Finding the biaxial strain in the (001) plane that gives CdHg3Br8 (P-42m) a chosen volume per atom

We look for the biaxial strain in the (001) plane that gives CdHg3Br8 (P-42m) a volume per atom of 32.875 Å³, to within 0.020 Å³. Each run is a PBE+D3(BJ) calculation in VASP. For this search, the available settings are -2, -1, 0, +1 and +2 %. Values in between cannot be calculated.

We start at 0 %. The result is 33.204 Å³. Here the result is too high. It is known that stretching a crystal usually gives it more volume. Following this, we try -2 %. It yields 32.886 Å³. This is within the tolerance. The search ends.